## Target volume per atom for Cs2HgPbBr6 (P4/mmm): search over pressure

Task: find the pressure at which the volume per atom of Cs2HgPbBr6 (P4/mmm) reaches 34.61 Å³, within 0.50 Å³. Each run calculates the volume per atom with SevenNet-0 in SevenNet 0.13.0. Only the settings 0, 1.5, 3 and 6 GPa are available for runs.

The first run, at 0 GPa, gives 40.08 Å³. With the value too high, the search moves toward 1.5 GPa because pressure lowers the volume per atom. That run gives 37.70 Å³. A straight line through the last two runs reaches the target at about 3.4 GPa. The nearest available setting, 3 GPa, gives 35.93 Å³. The last step moved toward the target without reaching it. At 6 GPa, further on, the result is 33.27 Å³. The search ends without a match: the results for 3 GPa and 6 GPa, adjacent settings, lie on either side of 34.61 Å³, yet both miss the tolerance. 3 GPa comes closest, giving 35.93 Å³. Interpolating linearly between them gives about 4.5 GPa.